The question is at which biaxial strain in the (001) plane the band gap of RbClO4 (F-43m) reaches 7.725 eV, to within 0.009 eV. We answer it by calculation with PBE0@PBE in GPAW 26.7.0. Before these calculations, the structures had been relaxed with a different method, PBE. It is worth stating the constraint explicitly: the only settings available for runs are -1.2, 0, +1.2 and +2.4 %.

The first run, at +1.2 %, gives 7.751 eV.
The result lies above the target, and one run alone does not tell us the direction. At +2.4 % we get 7.708 eV.
Here the search ends without a match. The settings +1.2 % and +2.4 % are neighbours, and the target of 7.725 eV falls between their results, but neither result lies within the tolerance. The closer of the two is +2.4 %, at 7.708 eV. A straight line between the two results would reach the target at about +1.9 %.